The goal here is to find, among 11 crystals that contain zirconium, one with a band gap of 2.44 eV, within 0.10 eV. Candidates were calculated one after another with PBE in Quantum ESPRESSO 7.5. Be aware that the structures were not relaxed with the same method. The relaxation was done earlier with PBEsol. For each candidate the mean atomic mass is already known. It is listed here.

```json
[
  {"candidate": "SrZrO3", "structure": "Cmcm", "mean atomic mass (u)": 45.4},
  {"candidate": "Sc2ZrPbO6", "structure": "P4/mmm", "mean atomic mass (u)": 48.4},
  {"candidate": "BaZr2PbO6", "structure": "Amm2", "mean atomic mass (u)": 62.3},
  {"candidate": "Sr2ZrHfO6", "structure": "P4/mbm", "mean atomic mass (u)": 54.1},
  {"candidate": "ZrHfPb2O6", "structure": "P4/mmm", "mean atomic mass (u)": 78.0},
  {"candidate": "ZrFe2", "structure": "cubic Laves", "mean atomic mass (u)": 67.6},
  {"candidate": "ZrTiO4", "structure": "Pmc2_1", "mean atomic mass (u)": 33.8},
  {"candidate": "ZrAs2", "structure": "Pnma", "mean atomic mass (u)": 80.4},
  {"candidate": "BaZr3Pb2O9", "structure": "Amm2", "mean atomic mass (u)": 64.6},
  {"candidate": "ZrPtPb3Se7", "structure": "I4mm", "mean atomic mass (u)": 121.7},
  {"candidate": "ZrCu2PbTe4", "structure": "Pm", "mean atomic mass (u)": 117.0}
]
```

The choice is guided by earlier results for crystals that contain zirconium. In these, crystals with a higher mean atomic mass mostly have a smaller band gap.

A first calculation for SrZrO3 yields a band gap of 3.63 eV.

The result lies above the target. We therefore moved to a higher mean atomic mass and tried BaZr3Pb2O9 (64.6 u), which gives 3.30 eV.

A straight-line estimate through the last two results lands at a mean atomic mass of about 114.6 u. Since ZrCu2PbTe4, at 117.0 u, is closest among the rest, it was run next and gave 0.00 eV.

The last two results, joined by a straight line, suggest a mean atomic mass of about 78.3 u. The nearest candidate still available is ZrHfPb2O6 at 78.0 u. It gives 2.47 eV.

That settles it: ZrHfPb2O6 gives 2.47 eV, close enough to 2.44 eV, after four runs.